At which biaxial strain in the (0001) plane does the maximum zone-centre phonon frequency without LO shift of CdO (wurtzite) reach 422.0 cm⁻¹, within 3.0 cm⁻¹? I ran PBEsol calculations in VASP 6.6.1 to find out. The settings we could run are -1, 0, +1 and +2 %. Nothing in between was computed.

First run at 0 %: 435.6 cm⁻¹. Above target. To see which way to go, the next run is at +2 %, with 397.8 cm⁻¹. The last two runs, joined by a straight line, hit the target at roughly +0.7 %. +1 % is the nearest setting I can use, and it gives 419.9 cm⁻¹. That meets the target of 422.0 cm⁻¹ within the tolerance. The search is finished.